# Finding the pressure at which SrHfAl2O6 (P4/mmm) has the required lattice parameter c

At which pressure does the lattice parameter c of SrHfAl2O6 (P4/mmm) reach 7.19 Å, within 0.01 Å? This is answered with PET-OMAD-S calculations in UPET. The accessible settings are limited to 0, 5, 10 and 15 GPa, and no intermediate values can be run.

The search starts at 0 GPa, which gives 7.35 Å.

Physically, pressure usually shortens the lattice parameters. The value so far being too high, the next run uses 10 GPa and produces 7.24 Å.

From a linear estimate through the last two runs, the target lies near 14.5 GPa. The run at 15 GPa, the closest available, gives 7.19 Å.

The search is complete, since this value is within the tolerance.